# Searching crystals of four elements for a given minimum direct gap

Which of 10 crystals of four elements has a minimum direct gap of 0.6 eV, within 0.1 eV? This is answered by calculating the minimum direct gap of one candidate at a time, with PBE in VASP 6.6.1. The crystal structures had been relaxed with PBEsol before these calculations were made. For every candidate, the mean atomic mass is already known. It is given in the following table.

| candidate | mean atomic mass (u) |
|---|---|
| Sr2ZrTiO6 (Pmm2) | 41 |
| CaZr2PbO6 (P4/mmm) | 53 |
| Al2Ga3Sb3P2 (Imm2) | 69 |
| GeSnTeSe (R3m) | 99 |
| CaZr2PbO6 (P4mm) | 53 |
| TaTlCu2S4 (Ama2) | 80 |
| Sr3CaHF7 (Amm2) | 36 |
| Sr2ZrHfO6 (P4/mmm) | 54 |
| Sr2HfTiO6 (Amm2) | 50 |
| ZrHfTi2O8 (Pmm2) | 41 |

Within crystals of four elements, previous results show an opposite trend between the two properties: as the mean atomic mass increases, the minimum direct gap mostly decreases. The next candidate is chosen with this in mind. The search starts with Sr2ZrTiO6, whose minimum direct gap turns out to be 2.9 eV. That is above the target. The next candidate therefore has a higher mean atomic mass: GeSnTeSe, at 99 u, which gives 0.2 eV. Drawing a straight line through the last two points gives a mean atomic mass of roughly 90 u for the target, and the nearest remaining candidate, TaTlCu2S4 (80 u), yields 1.7 eV. This search did not find a matching crystal in three runs. Its results, read together with the search rule, place the wanted mean atomic mass between 80 u and 99 u. No untried candidate has a mean atomic mass within those bounds. The closest value obtained was 0.2 eV, for GeSnTeSe.